We want the strain along [001] under uniaxial stress at which the volume per atom of Na2Se (antifluorite) comes to 26.915 Å³, give or take 0.030 Å³, and we are finding it with PBE in VASP. The available settings are -2, -1, 0, +1 and +2 %, and nothing in between can be run.

First up is the run at −2 %, which gives 26.367 Å³. So far the result is too low. Since stretching a crystal usually gives it more volume, we moved to 0 % next, and that gave 26.637 Å³.

A linear estimate from the last two runs points to about +2.1 %. The nearest available setting is +2 %, and it gives 26.912 Å³. With that inside the tolerance, we can stop. The search used three runs altogether.